# Finding a target band gap among crystals that contain lead

Goal: pick, from 11 crystals that contain lead, a crystal with a band gap of 1.403 eV within 0.070 eV. The band gap comes from PBE runs in PySCF, one candidate at a time. We relax all structures with LDA before these calculations.

The mean atomic mass is known beforehand for each candidate:

| candidate | mean atomic mass (u) |
|---|---|
| Ba6SnPbO2 (P4/mmm) | 118 |
| SrHf2PbO6 (P4/mmm) | 75 |
| CdPbTe2 (P3m1) | 144 |
| PbSe (rock salt) | 143 |
| AlPb2BiO6 (P4/mmm) | 75 |
| NbAlPb2O6 (P4/mmm) | 63 |
| RbCuPb2Cl6 (P4/mmm) | 78 |
| TaAlPb2O6 (P4/mmm) | 72 |
| SnPbBi2 (R3m) | 186 |
| RbLiPb2Cl6 (P4/mmm) | 72 |
| PbTiO3 (cubic perovskite) | 61 |

For crystals that contain lead, earlier results link a higher mean atomic mass to a smaller band gap in most cases, and the search follows this trend.

We start with CdPbTe2, which gives 0.576 eV. Too low. The next choice is RbCuPb2Cl6, with a lower mean atomic mass of 78 u, and it returns 1.033 eV. Below target. Next comes NbAlPb2O6, with a lower mean atomic mass (63 u), and the result is 0.656 eV. Against expectation, NbAlPb2O6 shifts the result away from the target. We conclude that mean atomic mass alone does not control it and continue. To raise the value, we pick a crystal with a lower mean atomic mass, PbTiO3 at 61 u. It gives 1.418 eV. That value meets the target, which identifies this crystal and ends the search.